Finding the biaxial strain in the (001) plane at which the band gap of Zn3CdO4 (Cm) is 0.27 eV, within 0.01 eV, took several PBE calculations in GPAW, which I describe below. Bear in mind that the calculations can be set up at 0, +0.75, +1.5 and +2.25 % and at no other settings.

My starting point was +0.75 %, and the result there was 0.33 eV. It was too high, and without a second point I had no idea which way to go, so I ran +1.5 % as well, giving 0.30 eV. Drawing a straight line through the last two results puts the target at roughly +2.25 %. The closest setting I could use was +2.25 %, and there the result was 0.27 eV. Since this lies within the tolerance, the search was complete after three runs.